Using PBE in VASP, we calculate the transverse speed of sound of 9 crystals of space group Immm one at a time until one reaches 4.03 km/s, within 0.10 km/s. The following table gives the mean nearest-neighbour distance of every candidate, as found in earlier calculations.

```
candidate  mean nearest-neighbour distance (Å)
MgScB4                                   2.017
YSc2N3                                   2.280
TiSiSn2O8                                1.893
Pb5SeS4                                  3.002
Y2InN3                                   2.411
Pt2Os                                    2.726
Al2InN3                                  2.059
MgPb2SeS2                                2.828
HfGeSn2O8                                1.996
```

Since earlier results for crystals of space group Immm show that a larger mean nearest-neighbour distance mostly comes with a lower transverse speed of sound, we choose the next candidate with this in mind.

The search starts with MgPb2SeS2, for which the result is 1.82 km/s.

Since the result is below the target, we turn to a crystal with a smaller mean nearest-neighbour distance, namely YSc2N3 (2.280 Å). It gives 5.30 km/s.

Taking the last two results as points on a straight line places the target at a mean nearest-neighbour distance near 2.480 Å. With 2.411 Å, Y2InN3 is the nearest remaining candidate. It gives 3.73 km/s.

After three runs, the search stops without finding the crystal it was meant to find. The rule behind the search and the values obtained so far place the wanted mean nearest-neighbour distance between 2.280 Å and 2.411 Å, but no remaining candidate has a mean nearest-neighbour distance in that range. Of the crystals computed, Y2InN3 came closest, with 3.73 km/s.